I tried to identify which of 12 crystals that contain germanium has a maximum zone-centre phonon frequency without LO shift matching 800.6 cm⁻¹ within 30.0 cm⁻¹. For this I ran r2SCAN calculations in the unnamed code, one candidate at a time. From earlier calculations, I already knew the mean nearest-neighbour distance of each candidate. These values are listed here:

<table>
<tr><th>candidate</th><th>mean nearest-neighbour distance (Å)</th></tr>
<tr><td>Ge3Sb4 (Fd-3m)</td><td>2.7178</td></tr>
<tr><td>CsGeBr3 (Pnma)</td><td>2.8940</td></tr>
<tr><td>Fe2CoGe (F-43m)</td><td>2.4653</td></tr>
<tr><td>Ti2Pt2SiGe (P-4m2)</td><td>2.5499</td></tr>
<tr><td>SiGeSn2O8 (Cmmm)</td><td>1.8583</td></tr>
<tr><td>Si11Ge (R3)</td><td>2.3549</td></tr>
<tr><td>GeSO3 (P2_1/m)</td><td>1.6377</td></tr>
<tr><td>TaIrGe (half-Heusler)</td><td>2.5910</td></tr>
<tr><td>Si3Ge3N8 (P-6)</td><td>1.7613</td></tr>
<tr><td>GeSnC4 (P3m1)</td><td>1.8077</td></tr>
<tr><td>TiNbGe (P3m1)</td><td>2.7329</td></tr>
<tr><td>GeSnO4 (P2/c)</td><td>1.9039</td></tr>
</table>

Among crystals that contain germanium, a larger mean nearest-neighbour distance mostly goes with a lower maximum zone-centre phonon frequency without LO shift, according to earlier results. This helped me decide which candidate to try. The search started with TaIrGe, whose maximum zone-centre phonon frequency without LO shift turned out to be 208.4 cm⁻¹. The value was too low. I therefore picked SiGeSn2O8, with a smaller mean nearest-neighbour distance of 1.8583 Å, and got 833.9 cm⁻¹. Using the last two results for a linear estimate, I expected the target at a mean nearest-neighbour distance of about 1.8973 Å. Among the remaining crystals, GeSnO4 with 1.9039 Å was the nearest, and its result was 790.7 cm⁻¹. So this is the crystal I was searching for, and I stopped at this point.